## The maximum gap near the Fermi level of point defects in crystals that contain indium and the search for a target value

This section identifies which of 9 point defects in crystals that contain indium has a maximum gap near the Fermi level of 0.52 eV, within 0.05 eV. We calculated candidates one by one with PBE in SIESTA 5.4.2.

The candidates and their change in volume per atom, taken from earlier calculations, are given below.

| candidate | crystal structure | defect | change in volume (%) |
|---|---|---|---|
| In5AsP4 | I-4m2 | 10% Cd | −0.3 |
| Sc2InN3 | P-3m1 | O-doped, cell of 24 atoms | 0.0 |
| InHF2 | P4/mmm | Zr-doped, cell of 32 atoms | 3.4 |
| Sc4AlInN6 | Cm | 12.5% Cd | 1.6 |
| ScGa2InO6 | R3 | 25% Sn | 4.6 |
| Ga2In5P7 | Imm2 | Sn-doped, cell of 28 atoms | 1.3 |
| InGaZnO4 | R3m | N-doped, cell of 28 atoms | 0.3 |
| GaIn3P4 | Amm2 | 6.25% Se | 2.1 |
| AlInP2 | P3m1 | 16.7% Zn | −0.2 |

Among point defects in crystals that contain indium, a larger change in volume per atom mostly goes with a larger maximum gap near the Fermi level, according to earlier results. This trend guided the search.

The first calculation, for Zr-doped InHF2, gives 1.47 eV.

To lower the result, we chose N-doped InGaZnO4, whose change in volume per atom is smaller (0.3 %). This gives 0.52 eV.

The result lies within the tolerance. This crystal is the one sought for a target of 0.52 eV, found after two runs.